The task is to find the biaxial strain in the (010) plane that brings the mean nearest-neighbour distance of Si7Ge (Cm) to 2.3750 Å, within 0.0020 Å. Each run uses PBEsol in GPAW 26.7.0. Only the settings -1.6, -0.8, 0, +0.8 and +1.6 % are available for this search.

A first run at 0 % returns 2.3580 Å.
The value so far is too low. Since stretching a crystal usually moves its atoms apart, the search moves to +1.6 %, which gives 2.3749 Å.
The value falls within the tolerance of the target, which ends the search.